The task is to find the biaxial strain in the (001) plane that brings the density of Sr2CaMgCu4Sb4 (C2/m) to 5.977 g/cm³, within 0.009 g/cm³, using PET-OMAD-S in UPET 0.3.1. Our options for the calculation are -1, -0.5, 0, +0.5 and +1 %. Any answer has to be one of these.

We start at 0 % and get 5.959 g/cm³. With the value too low, and given that stretching a crystal usually lowers its density, the next setting to try is -1 %. It gives 6.050 g/cm³. Somewhere between -1 % and 0 % the target must be crossed, so we take -0.5 % and get 6.004 g/cm³. That leaves us with no match. The neighbours -0.5 % and 0 % straddle 5.977 g/cm³ without either meeting the tolerance. Closest is 0 %, with 5.959 g/cm³. If we just draw a straight line between their results, it reaches 5.977 g/cm³ around -0.20 %.